## Which of the crystals of three elements has the wanted formation energy

This search looks among 12 crystals of three elements for one with a formation energy of -1.0309 eV/atom, within 0.1000 eV/atom. Candidates are calculated one by one with PBEsol in Quantum ESPRESSO.

All candidates have a known mean atomic mass. The table gives these values.

| candidate | structure | mean atomic mass (u) |
|---|---|---|
| NbCrN2 | Fd-3m | 43.23 |
| Zn2InN | R-3m | 64.90 |
| Ni3Pd3Sn2 | Pmm2 | 91.59 |
| MgSiN2 | Pna2_1 | 20.10 |
| MgCdSe2 | R-3m | 73.66 |
| HfGeO4 | I-4m2 | 52.52 |
| LaZnRu2 | P6_3/mmc | 101.61 |
| YMnSi | P4/nmm | 57.31 |
| CrWN2 | P-6m2 | 65.96 |
| MgCu3O4 | P3m1 | 34.87 |
| InNiAu2 | Pmmm | 141.86 |
| Li2HfO3 | C2/m | 40.06 |

Earlier results for crystals of three elements show a trend. Those with a higher mean atomic mass mostly have a higher formation energy. We use this to guide the choice.

We start with YMnSi, which gives -0.6205 eV/atom. Too high. A crystal with a lower mean atomic mass is next. NbCrN2 has 43.23 u and gives -0.8619 eV/atom. The last two results, on a straight line, put the target near 33.37 u in mean atomic mass. The nearest remaining candidate, MgCu3O4 (34.87 u), gives -0.9726 eV/atom. The result is close enough to the target of -1.0309 eV/atom. This crystal is the answer, found after three runs.